**Locating a crystal of specified longitudinal speed of sound among crystals that contain silicon**

Among 9 crystals that contain silicon, one is sought whose longitudinal speed of sound lies within 0.1 km/s of 4.5 km/s. The longitudinal speed of sound is obtained candidate by candidate from GFN1-xTB calculations in tblite. For each candidate, the volume per atom has already been calculated. The values are as follows.

```
candidate    structure  volume per atom (Å³)
Si5PbN8             Pm                  12.3
TaSi4C5             Cm                  11.8
Si7Sn            P-4m2                  23.0
Si9Ge2PbC12       P3m1                  11.8
SiGe2Sn3          Imm2                  28.1
Si6GeSn5          P3m1                  26.5
Si5SnC2           Amm2                  16.5
Si5Ge2Sn          Amm2                  23.5
TaSi3Ge4         P-43m                  22.9
```

Among crystals that contain silicon, a larger volume per atom has mostly gone with a lower longitudinal speed of sound in earlier results, and the choice is guided by this. TaSi4C5 is taken first. Its longitudinal speed of sound is 7.7 km/s. The value lies above the target, so Si5Ge2Sn, whose volume per atom of 23.5 Å³ is larger, is calculated next, giving 5.9 km/s. With the result above the target, SiGe2Sn3 follows, having a volume per atom of 28.1 Å³, which is larger. Its result is 4.2 km/s. A straight line through the last two results puts the target at a volume per atom of about 27.3 Å³. Of the candidates left, Si6GeSn5 comes nearest (26.5 Å³), and it gives 4.5 km/s. With the target of 4.5 km/s met within the tolerance, the search ends here, after four runs, with this crystal.